# Search of crystals of space group Cc for a given formation energy

Among 10 crystals of space group Cc, one with a formation energy of -1.661 eV/atom, within 0.100 eV/atom, is sought. Candidates are calculated one at a time with PBEsol in VASP. Values of volume per atom for the candidates, taken from earlier calculations:

```
candidate  volume per atom (Å³)
NbVO5                     11.16
AlGaTeSeS                 26.47
GaInSb2                   31.57
TaNbSb2                   20.68
Cd4GeS6                   23.11
Ag2PbTe3                  33.36
Ga2CdO4                   13.27
GaIn2N3                   13.99
ScBiO3                    13.51
Au2GeS3                   21.57
```

Earlier results for crystals of space group Cc show that a larger volume per atom mostly goes with a higher formation energy. This guides the choice among the candidates.

The first candidate is AlGaTeSeS, with a formation energy of -0.636 eV/atom. Since the value is too high, the search moves to a smaller volume per atom: TaNbSb2 (20.68 Å³), giving -0.108 eV/atom. The result for TaNbSb2 goes the wrong way, showing that volume per atom is not all that counts. The search continues. Since the value is too high, the search moves to a smaller volume per atom: NbVO5 (11.16 Å³), giving -2.539 eV/atom. A straight line through the last two points calls for a volume per atom of about 14.60 Å³. GaIn2N3, whose volume per atom is 13.99 Å³, comes nearest and gives -0.197 eV/atom. A linear estimate from the last two results places the target near a volume per atom of 12.22 Å³. The closest remaining candidate is Ga2CdO4, at 13.27 Å³, giving -1.616 eV/atom. The value falls inside the tolerance, so the search stops with this crystal.